# Selecting a crystal with a target ionisation energy from films that contain silicon

The question addressed here is which of 15 films that contain silicon has an ionisation energy of 8.0 eV, within 0.2 eV. The ionisation energy is calculated with HSE06@PBE in GPAW 26.7.0 for one candidate at a time. Before these calculations were carried out, the crystal structures had been relaxed with a different method, PBE. The table below gives the band gap of the candidates, taken from earlier calculations.

```
candidate	crystal structure	film	band gap (eV)
Si3GeO8(010)	Immm	9.1 Å	4.8
Si2Ge(010)	Imm2	11.8 Å, H-capped	1.6
In2Si2O7(110)	C2/m	5.2 Å	3.7
Si2SO3(0001)	–	7 Å, S at the surface	4.0
SiSn(10-10)	wurtzite	11.1 Å, H-capped	1.4
Si4Ge(100)	C2/m	11.3 Å, H-capped	1.8
Si2Ge3Sn(100)	I-4m2	4.1 Å, H-capped	2.1
SiC(110)	zinc blende	10.9 Å, H-capped	2.8
Mg2ZnSi3N6(010)	Cm	13.8 Å	2.5
SiGe(010)	Pmm2	5.9 Å, H-capped	2.2
SiGeO4(001)	P2_1/c	7.1 Å	4.9
Si5Sn(11-20)	P3m1	4.0 Å, H-capped	2.7
Ga2SiGeO7(010)	Cm	8.1 Å	3.5
SiGe5(11-20)	P3m1	4.0 Å, H-capped	2.5
SiGe2(001)	Cmcm	9.9 Å, H-capped	1.1
```

For films that contain silicon, earlier results indicate that a larger band gap mostly comes with a higher ionisation energy. This relation is used to direct the search.

The first candidate is SiGe(010), and its ionisation energy is calculated to be 5.1 eV.

The result lies below the target, so the next candidate should have a larger band gap. This is Si2SO3(0001), whose band gap is 4.0 eV, and it yields 8.0 eV.

The search therefore ends with this crystal, which matches the target of 8.0 eV after two runs.